## Searching among crystals that contain niobium for a chosen maximum atomic spin moment

Our question is which of 10 crystals that contain niobium has a maximum atomic spin moment of 1.808 μB, allowing a tolerance of 0.100 μB. We calculate the maximum atomic spin moment with r2SCAN in VASP, one candidate after another. Before these calculations, the crystal structures had already been relaxed with a different method, PBE.

For each candidate we also know the density of states near the Fermi level from previous calculations. These values are collected in the following table.

| candidate | structure | DOS within 0.2 eV of the Fermi level (states/eV per atom) |
|---|---|---|
| Ca2NbMnO6 | P4/mmm | 0.09 |
| NbFePb2O6 | P4/mmm | 0.10 |
| Ba2NbRuO6 | Fm-3m | 0.33 |
| Ba2NbFeO6 | Amm2 | 0.14 |
| Nb3CoAgMo3 | R3 | 0.95 |
| Ba2NbFeO6 | P4/mmm | 0.14 |
| NbVWO6 | Cm | 0.37 |
| NbRuPb2O6 | I4/m | 0.32 |
| NbVO4 | I-4m2 | 0.25 |
| NbMnP2 | P-3m1 | 0.56 |

A helpful pattern comes from earlier results for crystals that contain niobium: when the density of states near the Fermi level is higher, the maximum atomic spin moment is mostly smaller. We use this to decide where to look. We begin with NbRuPb2O6, whose maximum atomic spin moment comes out as 0.827 μB. To bring the value up toward the target, we pick a crystal with a lower density of states near the Fermi level, namely Ba2NbFeO6 (Amm2) with 0.14 states/eV per atom. It yields 3.986 μB. A linear estimate from the last two results gives a density of states near the Fermi level of about 0.26 states/eV per atom. The closest remaining candidate is NbVO4, at 0.25 states/eV per atom. The result is 1.805 μB. This crystal therefore meets the target of 1.808 μB within the tolerance, and the search stops after three runs.